At which strain along [1-100] under uniaxial stress does the volume per atom of Bi2Te2Se (R-3m) come to 32.377 Å³, within 0.020 Å³? This is answered with HSE06+D3 in VASP 6.6.1. The available runs are limited to -1.5, -0.75, 0, +0.75 and +1.5 %.

Starting at 0 %, the value is 32.578 Å³. The next run uses −0.75 % and gives 32.458 Å³. This choice follows from the last result, which was too high, and from the fact that stretching a crystal usually gives it more volume.

A straight line through the last two points crosses the target at about −1.26 %. The run at −1.5 %, the nearest setting, gives 32.369 Å³. With this, the target is reached. Three runs were needed in total.

The table below lists all runs in the order in which they were made.

| strain (%) | volume per atom (Å³) |
|---|---|
| 0 | 32.578 |
| −0.75 | 32.458 |
| −1.5 | 32.369 |